Finding the pressure that gives KTi2BiO6 (P4/mmm) a chosen mean nearest-neighbour distance

For KTi2BiO6 (P4/mmm), the mean nearest-neighbour distance depends on the pressure. We look for the setting that gives 2.077 Å, within 0.002 Å, using PET-OMat-S in UPET 0.3.1. The available settings are limited to 0, 2.5, 5 and 10 GPa. Other settings cannot be computed.

Our first run is at 0 GPa. It yields 2.113 Å. Here the result is too high. Since pressure usually brings the atoms closer together, we can tell where to look rather than guess. The next run uses 2.5 GPa, and it yields 2.103 Å. The last two runs define a straight line. It meets the target at about 9.0 GPa, so we take the nearest setting, 10 GPa. The result is 2.076 Å. This meets the target of 2.077 Å within the tolerance. The search took three runs.